At what share of As replaced by P does the mean nearest-neighbour distance of PdAs2 (C2/c) reach 2.4376 Å, within 0.0090 Å? We answer this with calculations using PBEsol in SIESTA. Only the following settings are available for runs: 0, 25, 50, 75 and 100 %.

Starting at 75 %, we find 2.2758 Å. The value is below the target. With only one run we do not yet know the direction, so we try 100 % and obtain 2.2572 Å. Since the value moved the wrong way, the next setting is 25 %, on the other side. The result is 2.3619 Å. We moved in the right direction, but not far enough. The next run, at 0 %, gives 2.4425 Å. This result is close enough to the target of 2.4376 Å, and we stop here after four runs. Between the runs, interpolation puts the exact target of 2.4376 Å at about 1.5 %.